Using LDA in GPAW, we calculate the Fermi velocity of 12 crystals that contain selenium one at a time until one reaches 3.588 ×10⁵ m/s, within 0.100 ×10⁵ m/s. The calculations use crystal structures that had already been relaxed with another method, PBE.

The mean atomic mass is already known for every candidate and is listed below:

```
candidate  structure  mean atomic mass (u)
HgSnSe2         R-3m                   119
Cd2SeS          R-3m                    84
GaInTeSe      P4/mmm                    98
CdPbSeS       P4/mmm                   108
CsGaTeSe        Pmm2                   102
ZnHgSe2         R-3m                   106
CoCuSe2         P3m1                    70
MnCuSe2         P3m1                    69
ZnNiSe2         R-3m                    71
InAuSeS          R3m                   106
Cu2TeSe        P-6m2                    83
NaVSe2          R-3m                    58
```

Within crystals that contain selenium, those with a higher mean atomic mass have in earlier results mostly shown a higher Fermi velocity, so the mean atomic mass serves as a guide when choosing among the candidates. Beginning with ZnHgSe2, we find a Fermi velocity of 4.750 ×10⁵ m/s. That is too high, so the next candidate should have a lower mean atomic mass: GaInTeSe, with 98 u, which gives 8.478 ×10⁵ m/s. The result for GaInTeSe moved away from the target, against the rule of thumb, so the mean atomic mass is not all that counts. The search continues nonetheless. Since the result is above the target, we turn to a crystal with a lower mean atomic mass, namely NaVSe2 (58 u). It gives 0.872 ×10⁵ m/s. Taking the last two results as points on a straight line places the target at a mean atomic mass near 72 u. With 71 u, ZnNiSe2 is the nearest remaining candidate. It gives 4.972 ×10⁵ m/s. A linear estimate based on the last two results gives a mean atomic mass of about 67 u, and MnCuSe2, with 69 u, is closest among the remaining candidates. Its result is 3.561 ×10⁵ m/s. This is the crystal we were looking for, so the search ends here after five runs.